Which of the sodium vacancies has the wanted defect formation energy

Calculations with PBE in VASP are used, one candidate at a time, to find which of 15 sodium vacancies reaches a defect formation energy of 4.205 eV, allowing 0.100 eV.

Earlier calculations give the outward shift of the neighbours of each candidate, as listed in the table below.

| candidate | crystal structure | defect | mean outward shift of neighbours (Å) |
|---|---|---|---|
| KNaNbSbO6 | F-43m | Na vacancy, cell of 39 atoms | 0.055 |
| Na2Re2AsP | P4mm | Na vacancy (next to 1 As, 4 Na, 4 P and 4 Re), +3% biaxial strain in the (001) plane, cell of 23 atoms | -0.040 |
| Na3GdBr6 | R3 | Na vacancy (site 1 of 3), cell of 29 atoms | 0.082 |
| NaSbO3 | Fd-3m | Na vacancy, cell of 39 atoms | 0.073 |
| NaFeN | Cmc2_1 | Na vacancy, −1% biaxial strain in the (10-10) plane, cell of 23 atoms | 0.021 |
| Na5ReO6 | C2/m | Na vacancy (site 1 of 3), cell of 35 atoms | 0.069 |
| NaInO2 | R-3m | Na vacancy, +2.4% biaxial strain in the (0001) plane, cell of 27 atoms | 0.087 |
| Na2MgSiO4 | Pc | Na vacancy (site 2 of 2), cell of 31 atoms | 0.126 |
| Na2PtC2 | P-3m1 | Na vacancy, cell of 29 atoms | 0.095 |
| Na3VH6O7 | R3 | Na vacancy, cell of 33 atoms | 0.138 |
| NaLiNb2O6 | R3 | Na vacancy, cell of 39 atoms | 0.064 |
| NaLiAg6 | C2/m | Na vacancy, cell of 31 atoms | -0.075 |
| NaCuO | I4/mmm | Na vacancy, cell of 35 atoms | 0.163 |
| Na2MgPb | P6_3/mmc | Na vacancy, cell of 31 atoms | -0.169 |
| NaBiS2 | R-3m | Na vacancy, cell of 27 atoms | 0.092 |

Within sodium vacancies, previous results suggest that a larger outward shift of the neighbours usually comes with a higher defect formation energy, so the outward shift of the neighbours serves as a guide.

The crystal the Na vacancy in Na3VH6O7 comes first, and its defect formation energy turns out to be 4.366 eV. Since the result lies above the target, the next candidate should have a smaller outward shift of the neighbours. The crystal the Na vacancy in Na2MgSiO4, with 0.126 Å, gives 4.152 eV. The result lies within the allowed deviation from the target, and this crystal ends the search.